Which of the films with (010) faces has the wanted density of states near the Fermi level

Which of these 11 films with (010) faces has a density of states near the Fermi level of 0.44 states/eV per atom, within 0.01 states/eV per atom? We find out by calculating one candidate after another with PBEsol in GPAW. For every candidate, the mean nearest-neighbour distance is available from earlier calculations. They are listed below.

```
candidate      crystal structure    film  mean nearest-neighbour distance (Å)
VWSi4(010)                  Cmmm   7.8 Å                                 2.51
TaAl2Pt(010)              Pmc2_1  17.0 Å                                 2.67
Si2GeC(010)                   Cm   5.1 Å                                 2.00
TiSiGe(010)               P2_1/c   4.9 Å                                 2.48
MnFeB2(010)               Pmc2_1   8.1 Å                                 1.92
Ta2VC3(010)                 Immm   8.7 Å                                 2.08
NiIrGe2(010)              P2_1/m   7.2 Å                                 2.36
NiPtSiGe(010)             Pmc2_1  17.6 Å                                 2.35
TiIrSi2(010)              P2_1/m   6.0 Å                                 2.41
WMo3(010)                   Immm   4.4 Å                                 2.56
NbWSi3Ge(010)               Amm2   6.9 Å                                 2.58
```

For films with (010) faces, earlier results point one way: a larger mean nearest-neighbour distance mostly comes with a higher density of states near the Fermi level. The choice of candidate follows this.

The first run, for TiIrSi2(010), gives 0.70 states/eV per atom. Above target. Next is Ta2VC3(010), with a smaller mean nearest-neighbour distance of 2.08 Å. Result: 0.38 states/eV per atom. The result is below the target, so we move to a larger mean nearest-neighbour distance. NiPtSiGe(010) has 2.35 Å and gives 0.44 states/eV per atom. This is the crystal that was sought, with a value matching 0.44 states/eV per atom.